I look for a shear modulus of 34.69 GPa, within 3.00 GPa, among 10 crystals that contain indium. The calculations are done with PET-MAD-S 1.6 in UPET, one crystal at a time. From earlier calculations I already know the volume per atom of each candidate:

```
candidate    structure  volume per atom (Å³)
In3SbAsN          P3m1                 25.52
In4CuAg           I422                 20.98
Ga2InB3P3N3       P31m                 12.45
AlIn4Sb5           R3m                 33.83
Sr2LiInSb2      Pmn2_1                 30.93
ScIn3N4          Pm-3m                 12.27
LiIn2Pd        Heusler                 17.63
Mg4AlIn3          R-3m                 21.76
YAlIn2N4            Cm                 14.72
Zn2In3Ag3        P-6m2                 19.16
```

Earlier results tell me that, for crystals that contain indium, the shear modulus mostly goes down when the volume per atom goes up. This guides which candidate I try next.

The first candidate is Mg4AlIn3. It gives 22.24 GPa. Since the value lies below the target, I choose a crystal with a smaller volume per atom. This is LiIn2Pd (17.63 Å³), which gives 30.12 GPa. From a linear estimate based on the last two results, the target should lie near a volume per atom of 15.23 Å³. The closest remaining candidate is YAlIn2N4 (14.72 Å³). It gives 51.43 GPa. Let me sum up where the search stands after three runs. Judging by the results and the rule I followed, the volume per atom I need lies between 14.72 Å³ and 17.63 Å³. No candidate left untried has a volume per atom in that window. The best I found was 30.12 GPa, for LiIn2Pd.